Calculations with PBE+D3(BJ) in CP2K are used to determine the biaxial strain in the (0001) plane at which MgZnSn2O6 (R3) attains a density of 5.896 g/cm³, to within 0.020 g/cm³. Runs are possible at no settings other than -2.4, -1.2, 0, +1.2 and +2.4 %, so the question can be answered only to within the spacing of this set.

The first run, at 0 %, gives 5.975 g/cm³. It is known that stretching a crystal usually lowers its density. With the current value too high, this fixes the side on which the search must continue, and the run with +1.2 % returned 5.888 g/cm³. That is close enough to 5.896 g/cm³, so no further run is needed. Interpolating between the runs, one would reach exactly 5.896 g/cm³ at about +1.09 %.